# Screening films that contain sulfur for a target work function

The task is to find, among 12 films that contain sulfur, a crystal whose work function is 3.17 eV to within 0.10 eV. Each candidate is calculated in turn with PBEsol, using VASP 6.6.1.

The table below lists the mean nearest-neighbour distance of every candidate, taken from earlier calculations.

| candidate | crystal structure | film | mean nearest-neighbour distance (Å) |
|---|---|---|---|
| Ni2TeS(11-20) | – | 8 Å, S at the surface | 2.375 |
| LuS(110) | rock salt | 9.4 Å | 2.610 |
| ZrSiS(100) | P4/nmm | 8.8 Å | 2.550 |
| NaMoSO(11-20) | R3m | 4.6 Å | 2.147 |
| Pt2Te2SeS(11-20) | P3m1 | 7.8 Å | 2.468 |
| ThS(110) | rock salt | 8.0 Å | 2.786 |
| EuS(110) | rock salt | 12.1 Å | 2.806 |
| TaHgS2(11-20) | R-3m | 6.6 Å | 2.463 |
| CoNiS2(10-10) | P-3m1 | 8.7 Å | 2.241 |
| Ti3SO5(100) | – | 14 Å, S at the surface | 1.959 |
| Ta3W3S2O10(100) | – | 10 Å, S at the surface | 2.043 |
| V4GaS8(001) | F-43m | 9.6 Å | 2.262 |

We can guide the search with a trend seen in earlier results for films that contain sulfur: where the mean nearest-neighbour distance is larger, the work function is mostly smaller. The first candidate is TaHgS2(11-20), and the calculation gives 4.96 eV. The result lies above the target. Following the rule of thumb, we pick a crystal whose mean nearest-neighbour distance is larger, namely EuS(110) (2.806 Å), and obtain 2.57 eV. From the last two results, a linear estimate gives a mean nearest-neighbour distance of roughly 2.720 Å. Among the candidates left, ThS(110) is nearest with 2.786 Å. The result is 3.08 eV. This matches the target of 3.17 eV, so the search stops after three runs.